This section describes a search for the biaxial strain in the (0001) plane that brings the in-plane stress of TaReTe2S2 (P3m1) to −1.8 GPa, with a tolerance of 0.2 GPa. All runs use PBE+D3(BJ) in VASP 6.6.1. The available settings are limited to -1.5, -0.75, +0.75 and +1.5 %, and no runs are possible at other values.

The search is started at −0.75 %, where −0.9 GPa is found. The value obtained so far is too high. Since more stretching needs more tensile stress, the next run is made with −1.5 %, which gives −1.9 GPa.

The target is thereby met within the tolerance, so no further runs are made. An exact value of −1.8 GPa is expected at roughly −1.425 %, as estimated by interpolation between runs.